The runs below seek the strain along [0001] under uniaxial stress at which Mg2ZnO3 (P-3m1) has a transverse strain of 0.35 %, within 0.03 %. All of them were carried out with PBEsol in the unnamed plane-wave code. The settings available for runs are -1.6, -0.8, +0.8 and +1.6 %, and each run uses exactly one of them.

At -0.8 %, the starting point, the calculation yields 0.17 %. The result up to here was too low. Given that a crystal that is stretched in one direction usually shrinks across it, the appropriate next setting was -1.6 %, and it gave 0.35 %. As this lies within the tolerance of the target, the search ended at this point.